Which biaxial strain in the (111) plane brings the volume per atom of SrTiO3 (cubic perovskite) to 11.803 Å³? We accept results within 0.050 Å³. Each run is done with UPET at the PET-MAD-S 1.6 level. The list of possible settings is fixed: -4.5, -3, -1.5 and 0 %. Runs at other settings are not possible.

The search begins at -1.5 %, with a result of 11.674 Å³.

The search stands at a value that is too low. It is known that stretching a crystal usually gives it more volume. Following that, the next setting is 0 %. It gives 11.918 Å³.

No setting reaches the target of 11.803 Å³. The results for -1.5 % and 0 % lie on either side of it. Neither is within the tolerance. The closest is 0 %, with 11.918 Å³. A straight line between the two results reaches the target at about -0.7 %.